Which of the crystals that contain phosphorus has the shear modulus I need

Which of these 12 crystals that contain phosphorus has a shear modulus of 126.0 GPa, within 4.0 GPa? I calculated the shear modulus with r2SCAN in the unnamed code, one candidate at a time.

The table below gives the mean nearest-neighbour distance of each candidate, taken from earlier calculations.

\begin{tabular}{lrr}
\hline
candidate & structure & mean nearest-neighbour distance (Å) \\
\hline
Al2AsP & R3m & 2.3947 \\
In3BAs2P2 & R3m & 2.3677 \\
IrP3 & Im-3 & 2.2684 \\
Hf2PC & P-3m1 & 2.4115 \\
In5AsP4 & I-4 & 2.5659 \\
Sr2ZnAsP & Cmc2\_1 & 2.7259 \\
Al2AsP & P3m1 & 2.4002 \\
Al3PN2 & P3m1 & 1.9648 \\
In2SbP & R-3m & 2.8337 \\
Al2AsP & Pmn2\_1 & 2.3919 \\
Ba3P & P6\_3/mcm & 3.1416 \\
WPN & P3m1 & 1.8370 \\
\hline
\end{tabular}

The choice follows a trend seen earlier among crystals that contain phosphorus, where a larger mean nearest-neighbour distance mostly goes with a lower shear modulus.

I began with Ba3P and got 4.7 GPa. That is too low, so next is a crystal with a smaller mean nearest-neighbour distance: IrP3, with 2.2684 Å. It gives 127.6 GPa. That is close enough to 126.0 GPa, so the search ends with this crystal.